We look for an ionisation energy of 7.22 eV, within 0.10 eV, among 13 films with (100) faces that contain oxygen. One crystal is calculated at a time. The method is LDA, and the program is VASP. The structures used here come from an earlier relaxation with PBE. For reference, the table gives the band gap of all candidates. The numbers are from earlier calculations.

| candidate | crystal structure | film | band gap (eV) |
|---|---|---|---|
| ZrO2(100) | P4_2/nmc | 16.3 Å | 3.3 |
| NaAuO2(100) | C2/m | 11.9 Å | 0.8 |
| InHO2(100) | Pmn2_1 | 11.7 Å | 1.4 |
| HfO2(100) | Pca2_1 | 10.5 Å | 3.9 |
| LiGeBO4(100) | I-4 | 4.6 Å | 3.7 |
| LiLaTiO4(100) | P4/nmm | 9.4 Å | 2.2 |
| SiO2(100) | P4_32_12 | 7.6 Å | 5.4 |
| TiWO5(100) | Pmn2_1 | 9.5 Å | 1.0 |
| ScGaO3(100) | C2/m | 12.7 Å | 3.3 |
| TiO2(100) | P4_2/mnm | 7.0 Å | 2.0 |
| ZrSO(100) | P4/nmm | 19.9 Å | 1.0 |
| SnO2(100) | I-4 | 10.0 Å | 1.7 |
| CO2(100) | P4_12_12 | 4.1 Å | 4.7 |

The choice of candidate relies on earlier results for films with (100) faces that contain oxygen. In those results, the ionisation energy is mostly higher where the band gap is larger. The search starts with ZrSO(100). The result is 6.10 eV. This is too low. So a crystal with a larger band gap is next: LiLaTiO4(100), with 2.2 eV. It gives 5.33 eV. LiLaTiO4(100) did not follow the tendency. Its result is further from the target. The band gap is not the whole story, and the search goes on. Since the value is too low, the next choice is CO2(100), with a larger band gap of 4.7 eV. The result is 8.36 eV. The last two results, joined by a straight line, suggest a band gap of about 3.8 eV. LiGeBO4(100) is nearest among those left, at 3.7 eV. It gives 7.25 eV. The result is within the tolerance of the target. This crystal is the answer, found after four runs.